The aim is to find the biaxial strain in the (001) plane at which the volume per atom of Ti2Ga2GeSn (P4mm) reaches 17.04 Å³, within 0.05 Å³. This is determined by calculations with MACE-MPA-0 in MACE 0.3.16. Only the settings -3.6, -2.4, -1.2 and 0 % can be used for the runs.

The search was started at 0 %, where a value of 18.00 Å³ was obtained. As the result is too high and stretching a crystal usually gives it more volume, the search was moved accordingly. With -2.4 %, 17.37 Å³ was obtained. A straight line through the last two runs reaches the target at about -3.7 %. The nearest available setting, -3.6 %, gave 17.07 Å³. With this result inside the tolerance, the search was concluded after three runs.

For reference, the runs described above are tabulated below in order of execution.

```
strain (%)  volume per atom (Å³)
0                          18.00
-2.4                       17.37
-3.6                       17.07
```